## Crystals that contain cobalt screened by formation energy

We have 15 crystals that contain cobalt to choose from. We want one with a formation energy of 0.1210 eV/atom, give or take 0.0300 eV/atom. Each candidate is calculated in turn with PBE in GPAW 26.7.0.

We do not need to calculate the mean atomic mass. It is known for all candidates:

| candidate | structure | mean atomic mass (u) |
|---|---|---|
| TiNbCoRu | P4mm | 75 |
| Al7Co2Ni2Cu4 | P3m1 | 45 |
| Co2Ni3Si10 | C2/m | 38 |
| Co3Pd | Cmmm | 71 |
| AlCoCu | Pm | 50 |
| Cd2CoNiSb8 | P-1 | 110 |
| Fe8Co7Ni | P4/mmm | 57 |
| Li4Co3MoP4 | Amm2 | 35 |
| TiTaCo | P3m1 | 96 |
| CoNiMo2P2 | P-62m | 62 |
| FeCo4 | Immm | 58 |
| CoAgBi4 | P2_1/c | 167 |
| CoAuGe2 | Pmn2_1 | 100 |
| CoPdSi2 | P2_1 | 55 |
| CoCuSi2 | Pmc2_1 | 45 |

To choose, we use what earlier results show for crystals that contain cobalt. Those with a higher mean atomic mass mostly have a higher formation energy as well.

Our first calculation is for CoPdSi2. It gives -0.3924 eV/atom.

That is too low. So next we pick a crystal with a higher mean atomic mass: Cd2CoNiSb8, at 110 u. It gives 0.0047 eV/atom.

Too low. The next candidate should have a higher mean atomic mass. We choose CoAgBi4, whose mean atomic mass is 167 u, and get 0.1379 eV/atom.

This is the crystal we were looking for.